Among 10 crystals of space group R3m, is there one whose minimum direct gap comes to 1.56 eV, within 0.10 eV? The minimum direct gap of each candidate is worked out in turn, using PBE in SIESTA 5.4.2. The structures used here come from an earlier relaxation with PBEsol, a different method from the one used for the values.

The mean atomic mass of each candidate is already known, and is listed below.

```
candidate    mean atomic mass (u)
Be3CdSe2S2                   45.2
Ca3AsPO8                     27.2
MgAl3GaCdO8                  29.7
Al2In2As3P                   67.4
TiSi3O8                      21.7
ScBiO3                       60.4
In2AsP                       83.9
Ca3BiPO8                     37.6
Ca3SbPO8                     30.8
CdZnS2                       60.5
```

Previous results for crystals of space group R3m suggest a useful rule: where the mean atomic mass is higher, the minimum direct gap is mostly smaller. The search makes use of this. First up is In2AsP: its minimum direct gap comes out at 0.24 eV. That is too low, so the next candidate should have a lower mean atomic mass: CdZnS2, with 60.5 u. It gives 1.58 eV. That settles it: this is the crystal that meets the target of 1.56 eV.